Goal: a density of states near the Fermi level of 0.77 states/eV per atom for Mn3GaFe3Ge (P4mm), within 0.01 states/eV per atom, by adjusting the biaxial strain in the (001) plane. Calculations: PBE, Quantum ESPRESSO. Runs are possible at 0, +0.75, +1.5 and +2.25 % and at no other settings.

The first run, at +2.25 %, gives 0.84 states/eV per atom. The next run uses +1.5 % and gives 0.80 states/eV per atom. I chose it because the first run, made at the extreme setting, gave a result that was too high, so only settings on one side were left. Drawing a straight line through the last two results puts the target near +0.94 %. So next is +0.75 %, giving 0.77 states/eV per atom. The target of 0.77 states/eV per atom is met within the tolerance, and the search stops.